For Mg2BrCl3 (P-6m2), we look for the thickness of a film with (11-20) faces that gives an ionisation energy of 6.659 eV, accepting a deviation of 0.008 eV. The runs are done with the unnamed code at the PBEsol level. The runs can only be carried out at the following settings: 4.3, 6.5, 8.6 and 10.8 Å.

The starting point is 10.8 Å, with a result of 6.625 eV. The first run used a setting at one end of the available range, and its result came out too low. Only settings on one side are left to try, so the next run uses 6.5 Å. It gives 6.681 eV. The target is enclosed by the runs at 6.5 Å and 10.8 Å. We therefore take 8.6 Å, between the two, and obtain 6.660 eV. With this, the target of 6.659 eV is met within the tolerance, and the search stops.